At which strain along [001] under uniaxial stress does AlW3 (Immm) reach a volume per atom of 16.67 Å³, within 0.01 Å³? This is answered with EAM calculations in LAMMPS. Only the settings 0, +1.2, +2.4 and +3.6 % are available for calculation.

Starting at 0 %, the result is 16.51 Å³.

The search has so far given a value that is too low. We used the fact that stretching a crystal usually gives it more volume to choose the next setting. That setting is +2.4 %. The result is 16.67 Å³.

The target is met within the tolerance. The search ends with this run.